Finding the strain along [100] under uniaxial stress at which AlInSe2 (Cm) reaches a target minimum direct gap

At which strain along [100] under uniaxial stress does the minimum direct gap of AlInSe2 (Cm) reach 1.032 eV, within 0.020 eV? Calculations with PBE+D3(BJ) in the unnamed code answer this. Calculations can be done at -2, -1, 0, +1 and +2 % and at no other setting.

The first value, obtained at 0 %, is 1.228 eV. This is too high, and one run does not show which way to go, so a second run is made at +2 %. It gives 1.032 eV. The result lies close enough to 1.032 eV, so the search stops after two runs.